The goal is the biaxial strain in the (001) plane at which ZnS (zinc blende) has a volume per atom of 19.83 Å³, to within 0.04 Å³. Each run uses PET-OMat-S+D3(BJ) in UPET. The available settings are -2.4, -1.2, 0, +1.2 and +2.4 %. No others can be computed.

The first setting tried is −1.2 %. It yields 19.27 Å³. Current value: too low. Because stretching a crystal usually gives it more volume, we move to 0 %. Result: 19.46 Å³.

A straight line through the last two results points to +2.3 %. The nearest setting we can use is +2.4 %. It gives 19.80 Å³. Close enough to the target of 19.83 Å³. The search ends after three runs.